### Dependence of the volume per atom of Al4SbAs3 (R3m) on biaxial strain in the (0001) plane

A target volume per atom of 23.7 Å³, with a tolerance of 0.1 Å³, is set for Al4SbAs3 (R3m). The required biaxial strain in the (0001) plane is located by calculations with PBE+D3(BJ) in CP2K. Runs are possible only at the following settings: -2, -1, 0, +1 and +2 %.

The initial calculation is performed at 0 % and yields 24.4 Å³.

The value obtained so far is too high. Since stretching a crystal usually gives it more volume, -2 % was run next, and 23.7 Å³ was obtained. The tolerance is met, and the search is concluded after two runs.